## Strain normal to the plane of AlN (zinc blende) as a function of biaxial strain in the (111) plane

At which biaxial strain in the (111) plane does the strain normal to the plane of AlN (zinc blende) reach -0.4 %, within 0.1 %? Calculations with PET-OMAD-S in UPET are used to find out. Runs can be done only at -2, -1, +1 and +2 %, and at no other settings.

The first run, at +2 %, gives -0.8 %.

The value so far is too low. Since a crystal that is stretched in a plane usually gets thinner across it, the next run uses -1 %, which gives 0.4 %.

The last two runs, joined by a straight line, suggest about +1.0 %. At +1 %, the nearest setting on offer, the result is -0.4 %.

That falls within tolerance, which finishes the search in three runs.